### Effect of pressure on the minimum direct gap of KHF2 (I4/mcm), with a target value in view

At which pressure does the minimum direct gap of KHF2 (I4/mcm) reach 7.99 eV, within 0.06 eV? I answer this with PBEsol calculations in SIESTA. I can run calculations only at the following settings: 0, 4, 8 and 16 GPa.

I start at 0 GPa and obtain 7.16 eV.

My first run used the setting at one end of the range, and its result came out too low. That leaves only settings on one side, so I ran 8 GPa next, which gives 7.97 eV.

This meets the target within the tolerance, which ends the search after two runs.